Which shear strain between [110] and [001] gives NiRuGe2 (P4/mmm) a mean nearest-neighbour distance of 2.55 Å, within 0.01 Å? Runs with PBE in CP2K settle it. The search is limited to 0, +1.8, +3.6 and +5.4 %, as runs at other settings are not possible.

A run at 0 % yields 2.60 Å. Starting at the extreme setting left a value that is too high. Every remaining setting lies on one side. The next run uses +1.8 % and gives 2.57 Å.

By a straight line through the last two points, the target lies at about +3.0 %. +3.6 % is the nearest setting and gives 2.55 Å. This meets the target of 2.55 Å within the tolerance, and the search ends after three runs.